Among 9 films with (010) faces, the task is to identify a crystal whose ionisation energy equals 5.731 eV within 0.040 eV. Each candidate in turn is calculated with PBEsol in Quantum ESPRESSO. Earlier calculations give the band gap for each candidate, as shown in the following table.

| candidate | crystal structure | film | band gap (eV) |
|---|---|---|---|
| ZnBeTeS(010) | Cm | 7.7 Å | 2.3 |
| Si6Ge3C(010) | Cm | 3.8 Å | 0.7 |
| AlGaIn3P5(010) | Imm2 | 4.0 Å | 1.6 |
| Al3Ga3Sb2As3P(010) | Cm | 12.3 Å | 0.7 |
| Si3Ge(010) | Imm2 | 6.4 Å, H-capped | 1.0 |
| Hg2SeS(010) | Cm | 4.3 Å | 1.4 |
| Ga2In2As3P(010) | Cm | 10.3 Å | 0.8 |
| Mg3NiC4(010) | Immm | 4.3 Å | 0.7 |
| AlBN2(010) | Cm | 5.4 Å | 2.2 |

Earlier results for films with (010) faces indicate that a larger band gap mostly goes together with a higher ionisation energy. The choice of candidates was based on this.

As a starting point, Hg2SeS(010) is calculated, giving an ionisation energy of 5.520 eV. This is too low, so a crystal with a larger band gap is tried next: AlGaIn3P5(010), whose band gap is 1.6 eV. It gives 5.402 eV. The calculation for AlGaIn3P5(010) departs from the expected trend and moves away from the target. This indicates that other factors besides the band gap play a part. The search continues with the remaining candidates. With the result too low, AlBN2(010) is chosen next for its larger band gap of 2.2 eV. It gives 5.134 eV. For AlBN2(010), the value moved away from the target rather than towards it. The band gap therefore does not determine the outcome on its own, and the search goes on. Since the result lies below the target, the next candidate should have a larger band gap. This is ZnBeTeS(010), with 2.3 eV, and its calculation gives 5.724 eV. With 5.724 eV, ZnBeTeS(010) meets the target of 5.731 eV, and the search ends after four runs.